# A search of crystals of space group R-3 for a given band gap

The question to be answered is which of 11 crystals of space group R-3 has a band gap of 2.8 eV, within 0.1 eV. The band gap is calculated for one candidate at a time with HSE06 in the unnamed plane-wave code.

The table below lists the formation energy of the candidates, taken from earlier calculations.

\begin{tabular}{lr}
\hline
candidate & formation energy (eV/atom) \\
\hline
ZnGeS3 & -0.4054 \\
MgGeSe3 & -0.5576 \\
In2CdSiO6 & -1.7436 \\
CaTiO3 & -3.2482 \\
ZrCdO3 & -2.5619 \\
Ca2ScBiO6 & -2.4681 \\
ZrNiO3 & -2.6430 \\
CaGeO3 & -2.3021 \\
CdSnO3 & -1.4607 \\
La2MnZnO6 & -2.6614 \\
Sc6TeO12 & -3.2188 \\
\hline
\end{tabular}

Earlier results for crystals of space group R-3 show that those with a higher formation energy mostly have a smaller band gap. This is used to guide the choice of the next candidate. The first candidate is ZnGeS3, and its band gap is found to be 1.9 eV. Since the result falls short of the target, the next candidate should have a lower formation energy. MgGeSe3 is chosen (−0.5576 eV/atom), and 0.6 eV is obtained. The rule of thumb is not followed by MgGeSe3, whose result lies further from the target. Factors other than the formation energy must therefore play a part, and the search is continued. A value below the target calls for a crystal with a lower formation energy. The choice falls on In2CdSiO6 (−1.7436 eV/atom), which yields 2.9 eV. This result is within the tolerance of the target, so the search among the crystals is complete.